**Value of the biaxial strain in the (100) plane for a chosen strain normal to the plane in Ti8N5 (P-4m2)**

Which biaxial strain in the (100) plane gives Ti8N5 (P-4m2) a strain normal to the plane of −2.05 %, within 0.20 %? Runs with GFN1-xTB in tblite settle the question. Calculations are available only at the following settings: -1.5, -0.75, +0.75 and +1.5 %.

The search begins at −0.75 %, with a result of 1.02 %.

Because a crystal that is stretched in a plane usually gets thinner across it and the value so far is too high, +0.75 % is the setting to try next. It gives −0.96 %.

A straight line through the last two runs reaches the target at about +1.58 %. The nearest available setting, +1.5 %, gives −1.93 %.

The value falls inside the tolerance around the target, −2.05 %, and the search ends.